The question is which of 13 crystals that contain tellurium has a band gap of 0.65 eV to within 0.05 eV. The band gap is obtained candidate by candidate from LDA calculations in SIESTA. The table below gives the mean atomic mass of each candidate, which is already known.

<table>
<tr><th>candidate</th><th>mean atomic mass (u)</th></tr>
<tr><td>MgCdTeSe (Pmm2)</td><td>85.82</td></tr>
<tr><td>WMoTeSe3 (P3m1)</td><td>107.38</td></tr>
<tr><td>InSbTe3 (R3m)</td><td>123.88</td></tr>
<tr><td>WMo2SnTe8 (P3m1)</td><td>126.27</td></tr>
<tr><td>Pb2Bi2Te5 (P-3m1)</td><td>163.37</td></tr>
<tr><td>MgAg2SiTe4 (I-4)</td><td>97.32</td></tr>
<tr><td>Rb2TeBr5Cl (I4mm)</td><td>81.50</td></tr>
<tr><td>WMoTe2Se2 (P3m1)</td><td>115.49</td></tr>
<tr><td>SnTe (rock salt)</td><td>123.16</td></tr>
<tr><td>InTe (R3m)</td><td>121.21</td></tr>
<tr><td>Zn6TeSe5 (P3m1)</td><td>76.23</td></tr>
<tr><td>VSbTe4 (P-6m2)</td><td>113.85</td></tr>
<tr><td>GeBi2Te2Se2 (I-4m2)</td><td>129.10</td></tr>
</table>

Since earlier results for crystals that contain tellurium show that a higher mean atomic mass mostly comes with a smaller band gap, we choose the next candidate with this in mind. We start with Rb2TeBr5Cl and obtain a band gap of 1.49 eV. That is too high, so the next candidate should have a higher mean atomic mass: InTe, with 121.21 u, which gives 0.17 eV. On a straight line through the last two points, the target corresponds to a mean atomic mass of about 106.77 u. We therefore take WMoTeSe3, whose mean atomic mass of 107.38 u is the closest left, and obtain 0.61 eV. This is the crystal we were looking for, so the search ends here after three runs.